In this example we search among 9 crystals that contain cadmium. The goal is a minimum direct gap of 1.41 eV, within 0.07 eV. We run SCAN calculations in VASP 6.6.1, one candidate after another. The mean atomic mass does not need to be calculated. The table below gives it for every candidate.

```
candidate          mean atomic mass (u)
Mg2Cd2Te3Se (R3m)                  91.9
CdCl2 (Pnnm)                       61.1
MgCd2Se3 (Imm2)                    81.0
ZnGa4CdO8 (F-43m)                  41.8
Ga2CdS4 (I-4)                      54.3
CdPbS2 (R3m)                       95.9
Zn2Cd2Te3Se (R3m)                 102.2
Cd4Se3S (P3m1)                     89.8
NaCdCuTe2 (P-4m2)                  90.8
```

Earlier work on crystals that contain cadmium gives us a hint. If the mean atomic mass is higher, the minimum direct gap is mostly smaller. We follow this hint when choosing.

Let us begin with NaCdCuTe2. Its minimum direct gap is 0.56 eV.

The target is higher than this. We move to a crystal with a lower mean atomic mass. That is MgCd2Se3, at 81.0 u. The result is 1.63 eV.

A straight line through the last two results puts the target at a mean atomic mass of about 83.0 u. Of the remaining candidates, Cd4Se3S comes nearest (89.8 u), and it gives 1.03 eV.

This search ends without finding the wanted crystal. The results so far narrow the mean atomic mass down to a range. The search rule narrows it in the same way. That range runs from 81.0 u to 89.8 u. No untried candidate has a mean atomic mass inside it. The closest we came was MgCd2Se3, at 1.63 eV.